Searching crystals of space group Cmme for a given bulk modulus

The question is which of 10 crystals of space group Cmme has a bulk modulus of 43.26 GPa, within 6.00 GPa. I calculated the bulk modulus one candidate at a time with PET-OMAD-S in UPET.

The table below lists the formation energy of every candidate, as known from earlier calculations.

```
candidate  formation energy (eV/atom)
NbWSi4                         −0.504
YSc2InN4                       −1.419
ZrMoSi4                        −0.507
Mg3SbP                         −0.361
Sc2GeS4                        −1.418
Hf4CN2                         −1.445
HfMoSi4                        −0.496
WMoSi4                         −0.522
TiWSi4                         −0.485
NbMoSi4                        −0.575
```

For crystals of space group Cmme, earlier results show that those with a higher formation energy mostly have a lower bulk modulus, so I used that to guide the choice.

I started with TiWSi4, which gives 169.71 GPa.

With the value too high, the next candidate is Mg3SbP, with a higher formation energy (−0.361 eV/atom). It yields 46.29 GPa.

That matches 43.26 GPa, so this is the crystal I was after, found in two runs.